Mean nearest-neighbour distance of Al3GaSb2As2 (Pm) as a function of strain along [010] under uniaxial stress, and where it meets the target

Using r2SCAN in VASP 6.6.1, I looked for the strain along [010] under uniaxial stress that brings the mean nearest-neighbour distance of Al3GaSb2As2 (Pm) to 2.521 Å, to within 0.001 Å. I should say that runs are possible at -1, 0, +1 and +2 % and at nothing in between.

The first run was at 0 %, with a result of 2.517 Å.

The value so far is too low. Since stretching a crystal usually moves its atoms apart, the next setting belongs on the side that corrects this, so I tried +1 %, which gives 2.521 Å.

This result is close enough to 2.521 Å, so no further runs are needed. The search took two runs in total.